Target: a density of 6.799 g/cm³ for ZrAs (P6_3/mmc), within 0.010 g/cm³. I vary the biaxial strain in the (0001) plane and calculate with PBEsol, using the unnamed plane-wave code. My choice is limited to -1, 0, +1 and +2 %.

I begin with 0 % and get 6.947 g/cm³.

So far the result is too high. I know that stretching a crystal usually lowers its density. That points to +2 %, and there I got 6.801 g/cm³. That meets the target of 6.799 g/cm³, and I end the search.